A wanted mean nearest-neighbour distance for Nb4Zn3Al6Si3 (Pmm2), reached by changing the share of Zn replaced by Ag

Search over share of Zn replaced by Ag for Nb4Zn3Al6Si3 (Pmm2). Target mean nearest-neighbour distance: 2.6228 Å within 0.0004 Å. Each run is a PBEsol calculation in VASP 6.6.1. The choice is limited to 0, 33.3, 66.7 and 100 %. Runs at other settings are not possible.

Starting point: 100 %. Result: 2.6311 Å.

An extreme setting was used for the first run. The value it gave was too high. The search can only move one way from there. 66.7 % came next. It gave 2.6257 Å.

By a straight line through the last two results, the target lies near 49 %. 33.3 % is the closest setting available. It yields 2.6236 Å.

The value moved toward the target but did not reach it. 0 %, further on, gives 2.6216 Å.

The target of 2.6228 Å is not met by any setting. It lies between the results for 0 % and 33.3 %. Both miss the tolerance. 33.3 % gives the closest value, 2.6236 Å. Interpolation suggests about 20 %.